Locating the pressure at which GaAs (wurtzite) attains a prescribed minimum optical phonon frequency

The question here is at which pressure the minimum optical phonon frequency of GaAs (wurtzite) reaches 47.21 cm⁻¹, within 0.20 cm⁻¹, and calculations with PET-OMAD-S in UPET 0.3.1 are used to answer it. At our disposal are runs at the settings 0, 1.5, 3, 4.5 and 6 GPa and at no others, and it is within this set that the answer has to be found.

The first run, at 4.5 GPa, gives 46.23 cm⁻¹. Being too low, this calls for a change of setting, but its direction cannot be told from one run. A second run at 6 GPa gives 38.00 cm⁻¹. The last step went the wrong way, so the next run is made on the other side, at 1.5 GPa. It gives 47.72 cm⁻¹.

Because the target lies between what 1.5 GPa and 4.5 GPa give, a run at the intermediate setting 3 GPa follows, with the result 47.31 cm⁻¹. With this value inside the tolerance, the search comes to an end. An interpolation between the runs places the point of exactly 47.21 cm⁻¹ at about 3.14 GPa.